Using PBEsol in VASP 6.6.1, we calculate the formation energy of 9 crystals that contain magnesium one by one until we find a value within 0.06 eV/atom of −0.33 eV/atom. The mean atomic mass is already known for every candidate and is listed below.

| candidate | structure | mean atomic mass (u) |
|---|---|---|
| MgZnCd2Te4 | Pmm2 | 103.1 |
| MgSi2SnN4 | Cm | 31.9 |
| MgSe | wurtzite | 51.6 |
| MgAlNO | Pmc2_1 | 20.3 |
| MgCuSb | half-Heusler | 69.9 |
| Mg2ZnAs2 | P3m1 | 52.8 |
| Mg3Cd | Cu3Au type | 46.3 |
| Mg3SbAs | C2/m | 53.9 |
| MgZn4O5 | I-4m2 | 36.6 |

Among crystals that contain magnesium, a higher mean atomic mass has mostly gone with a higher formation energy in earlier results, and this guides which candidate to try next.

We start with MgAlNO. It gives −2.04 eV/atom. That is below the target, so the next candidate should have a higher mean atomic mass: MgCuSb, whose mean atomic mass is 69.9 u. It gives −0.29 eV/atom. This crystal meets the target of −0.33 eV/atom within the tolerance, so it is the one we were looking for, found after two runs.